### Search among crystals of space group P2/m for a wanted bulk modulus

Calculations with LDA in the unnamed code were run one candidate at a time to find which of 8 crystals of space group P2/m had a bulk modulus of 91.7 GPa, within 5.0 GPa. Earlier calculations had given the formation energy for every candidate. The values were as follows.

```json
[
  {"candidate": "FeRuSe4", "formation energy (eV/atom)": -0.4919},
  {"candidate": "GePb3", "formation energy (eV/atom)": 0.1147},
  {"candidate": "FeRuS4", "formation energy (eV/atom)": -0.8372},
  {"candidate": "Si3Ge", "formation energy (eV/atom)": 0.0079},
  {"candidate": "FeRuTe4", "formation energy (eV/atom)": -0.3209},
  {"candidate": "GeSn3", "formation energy (eV/atom)": 0.0450},
  {"candidate": "CoNi2RuSi8", "formation energy (eV/atom)": -0.4971},
  {"candidate": "LiAg2", "formation energy (eV/atom)": -0.1600}
]
```

The choice of the next candidate followed earlier results for crystals of space group P2/m, in which a higher formation energy was mostly accompanied by a lower bulk modulus.

First, FeRuS4 was calculated, giving a bulk modulus of 186.0 GPa. With the result too high, we chose FeRuTe4, whose formation energy of -0.3209 eV/atom was higher. Its calculation gave 122.7 GPa. Drawing a straight line through the last two results gave a formation energy of about -0.0681 eV/atom for the target. We chose Si3Ge, whose formation energy of 0.0079 eV/atom was nearest among those left, and obtained 91.0 GPa. The calculation for Si3Ge gave 91.0 GPa, which met the target of 91.7 GPa. In total, three runs were needed.